Which of these 9 crystals of space group Pm has a formation energy of −0.302 eV/atom, within 0.010 eV/atom? Each candidate is calculated in turn, with PBEsol in the unnamed plane-wave code.

We start from known values. Earlier calculations give the following volume per atom for the candidates:

| candidate | volume per atom (Å³) |
|---|---|
| BiSbAsPO8 | 14.076 |
| CoPt3SiGe3 | 14.919 |
| Al2Ga4SbP2N3 | 16.382 |
| In2AsP | 26.752 |
| Si4GeSn2C | 20.818 |
| Ni8Si7Ge | 11.967 |
| MgZn2CdTe4 | 30.753 |
| Zn2CdHgSeS3 | 22.759 |
| Al4Ga4Sb3As5 | 24.912 |

For crystals of space group Pm, a larger volume per atom mostly goes with a higher formation energy. We use this to pick the next candidate. For Ni8Si7Ge, the first candidate, the calculation gives −0.558 eV/atom. The result is below the target. So the next pick is CoPt3SiGe3, with a larger volume per atom of 14.919 Å³. It gives −0.532 eV/atom. The last result is too low. So a crystal with a larger volume per atom is next: Al2Ga4SbP2N3, with 16.382 Å³. It gives −0.299 eV/atom. That is close enough to −0.302 eV/atom. This crystal is the answer.